The share of N replaced by C that gives TaVN2 (Pmm2) a chosen lattice parameter c

This search looks for the share of N replaced by C that brings the lattice parameter c of TaVN2 (Pmm2) to 4.99 Å. A deviation of up to 0.01 Å is accepted. All runs use r2SCAN in the unnamed plane-wave code. Calculations could be carried out at 0, 25, 50 and 75 % and at no other settings.

The starting point is 25 %. It gives 4.94 Å. The value is too low. A single run cannot show the trend, so we also run at 0 %. That gives 4.90 Å. Fitting a straight line to the last two runs points to about 56 %. We take 50 % as the nearest option. The result is 4.99 Å. This is close enough to the target value of 4.99 Å. The search therefore ends.

The runs described above are summarised here in the order in which they were performed.

| share replaced (%) | c (Å) |
|---|---|
| 25 | 4.94 |
| 0 | 4.90 |
| 50 | 4.99 |